**Screening films that contain aluminium for a wanted electron affinity**

We are looking for a crystal among 14 films that contain aluminium with an electron affinity of 2.5 eV, give or take 0.1 eV. Each candidate is calculated in turn with SCAN in VASP. The crystal structures had been relaxed with r2SCAN before these calculations.

We start from the band gap of the candidates, which earlier calculations have already provided.

```
candidate          crystal structure    film  band gap (eV)
AlGa2Sb2As(11-20)               P3m1   4.2 Å           1.51
ScAlO3(11-20)                    R3c  10.1 Å           4.39
GaAlAs2(100)                  Pmn2_1   4.0 Å           2.01
Al4GaAsP4(11-20)                 R3m   3.9 Å           2.47
TaAlO4(001)                     P2/c   4.9 Å           3.12
Al5AsP4(100)                    Imm2   7.8 Å           1.73
InAlSb2(11-20)                  P3m1   6.7 Å           0.65
AlP(110)                 zinc blende  13.5 Å           1.42
InAlN2(010)                       Cm   8.3 Å           1.34
AlGa2Sb3(11-20)                 P3m1   8.8 Å           0.79
Al3InN4(010)                      Cm   8.0 Å           1.90
AlSb(110)                zinc blende   6.6 Å           0.22
Al3Ga2Sb5(100)                  Imm2   4.4 Å           1.41
Al2GaSb3(11-20)                 P3m1   8.7 Å           0.87
```

Earlier results for films that contain aluminium show that those with a larger band gap mostly have a smaller electron affinity. We use that to pick the next candidate. The first candidate is GaAlAs2(100), and its electron affinity comes out as 3.7 eV. That is too high. The next candidate, ScAlO3(11-20), has a larger band gap (4.39 eV) and gives 2.5 eV. The result falls inside the tolerance, so this crystal is the one we were after.